## Films that contain vanadium with a target work function: a computational search

We search 11 films that contain vanadium for a work function of 4.272 eV, allowing a tolerance of 0.060 eV. Each candidate is treated individually with GPAW at the LDA level.

Previously calculated values of the mean nearest-neighbour distance are available for all candidates and are reported in the table that follows.

```
candidate       crystal structure                     film  mean nearest-neighbour distance (Å)
VReW(001)                       –   13 Å, V at the surface                               2.5295
V2Mn2O7(010)                 C2/m                   12.8 Å                               1.7651
TaVF(010)                      Cm                    4.6 Å                               2.0662
VO2(100)                 P4_2/mnm                    9.1 Å                               1.8095
Hf2V3Si10(001)                  –  10 Å, Hf at the surface                               2.4722
VBC(11-20)                  P-6m2                    4.1 Å                               1.7833
Nb2V3Si10(001)                  –  10 Å, Nb at the surface                               2.4721
Ta2V3Si10(001)                  –  10 Å, Ta at the surface                               2.4676
VW3Si3Ge2(100)                  –   12 Å, V at the surface                               2.4872
VSi2(001)                       –   10 Å, V at the surface                               2.4300
TiVSi4(010)                  Amm2                    3.4 Å                               2.4220
```

Within films that contain vanadium, a larger mean nearest-neighbour distance has mostly been found together with a smaller work function in previous results, and this observation informs which candidate is examined next. The search starts with VSi2(001), which gives 4.413 eV. The value lies above the target. The next candidate, VW3Si3Ge2(100), has a larger mean nearest-neighbour distance of 2.4872 Å and gives 4.065 eV. A straight line through the last two results places the target at a mean nearest-neighbour distance of about 2.4532 Å. Among the remaining candidates, Ta2V3Si10(001) (2.4676 Å) comes closest and gives 4.140 eV. We report a negative outcome for this search. The available results, together with the rule used to guide it, place the mean nearest-neighbour distance of the wanted crystal between 2.4300 Å and 2.4676 Å. No candidate that remains untested falls in this window. Among the crystals evaluated, Ta2V3Si10(001) came closest, with 4.140 eV.